The task is to find, among 11 crystals that contain lutetium, one with a density of 7.16 g/cm³, within 0.30 g/cm³. Candidates are calculated one by one with PET-OMAD-S in UPET. The mean atomic mass is known for all of them. It is listed below.

```
candidate      structure  mean atomic mass (u)
Lu3PbC             Pm-3m                148.82
LuMg6Hf            P-6m2                 62.41
LuPdSb      half-Heusler                134.38
LuScPt2Bi2           R3m                171.34
LuScAl2O6           Pmma                 36.99
LuSe           rock salt                126.97
LaLuRu6Si4        P6/mmm                 86.05
LuPtBi          P4_2/mmc                193.01
Cs3LuBr6           Fm-3m                105.31
LuCo3B2           P6/mmm                 62.23
Rb3Lu2P3            R-3m                 87.41
```

Among crystals that contain lutetium, earlier results link the two properties. When the mean atomic mass is higher, the density is mostly higher. The choice follows this.

The first candidate is LuPtBi. Its density comes out at 12.97 g/cm³. The result is above the target. So the next pick is Cs3LuBr6, with a lower mean atomic mass of 105.31 u. It gives 4.01 g/cm³. A straight line through the last two results puts the target at a mean atomic mass of about 136.14 u. Of the candidates left, LuPdSb comes nearest, at 134.38 u. It gives 10.00 g/cm³. From the last two results, a straight line gives a mean atomic mass of about 120.60 u. The candidate LuSe, at 126.97 u, is nearest. It gives 9.57 g/cm³. After four runs, no crystal was found. The wanted crystal should have a mean atomic mass from 105.31 u to 126.97 u. This follows from the results and from the rule that guided the search. None of the remaining candidates falls in that window. The nearest value came from LuSe: 9.57 g/cm³.